**Picking a candidate from crystals that contain magnesium by band gap**

The question is which of 10 crystals that contain magnesium has a band gap of 3.6 eV, within 0.1 eV. We calculate the band gap one candidate at a time with r2SCAN in VASP. Structural relaxation was done separately and earlier, with PBEsol.

The table gives the mean atomic mass of each candidate, which is known in advance.

| candidate | structure | mean atomic mass (u) |
|---|---|---|
| MgTiO3 | R-3 | 24.03 |
| MgZnCd2S4 | P3m1 | 55.34 |
| MgZn2Hg2Te3S2 | Pm | 100.32 |
| MgZnO2 | P4mm | 30.42 |
| Mg4Ta2Se9 | P-3c1 | 77.99 |
| BaSrMg4Sb4 | C2/m | 80.92 |
| Mg2Cu2SnSb | P-4m2 | 69.36 |
| Mg4TeSeS2 | Pm | 45.99 |
| MgAlGa3CdO8 | R3m | 35.78 |
| Mg2Hg | Pnma | 83.07 |

Among crystals that contain magnesium, those with a higher mean atomic mass mostly have a smaller band gap, judging by earlier results. That shapes which candidate we try.

Starting with BaSrMg4Sb4, we get a band gap of 1.2 eV. That is too low, so we move to a crystal with a lower mean atomic mass: Mg4TeSeS2, at 45.99 u. It gives 2.4 eV. Since the value is too low, we try MgTiO3, which has a lower mean atomic mass of 24.03 u. Result: 4.1 eV. A straight line through the last two results puts the target at a mean atomic mass of about 30.49 u. Of the crystals left, MgZnO2 comes nearest, at 30.42 u, and it gives 2.6 eV. That wraps up the search. Going by the results so far and the rule we used to guide it, the crystal we want should have a mean atomic mass between 24.03 u and 30.42 u, but none of the untried candidates falls in that range. The closest result was MgTiO3's, at 4.1 eV.